Aim: find the shear strain between [001] and [110] at which ZnTe (zinc blende) has a mean nearest-neighbour distance of 2.605 Å, within 0.001 Å, using PET-MAD-S 1.6+D3(BJ) in UPET 0.3.1. The only available settings are 0, +2.25, +4.5 and +6.75 %.

Starting at +4.5 % gives 2.613 Å. That is too high, and one run does not show which way to go, so a second run follows at 0 %: 2.629 Å.

From the last two runs, a straight line points to about +6.8 %. Running at the nearest setting, +6.75 %, gives 2.605 Å. With this result inside the tolerance, the search is complete.

Below are all runs from this page, in the order they were made.

```
strain (%)	mean nearest-neighbour distance (Å)
4.5	2.613
0	2.629
6.75	2.605
```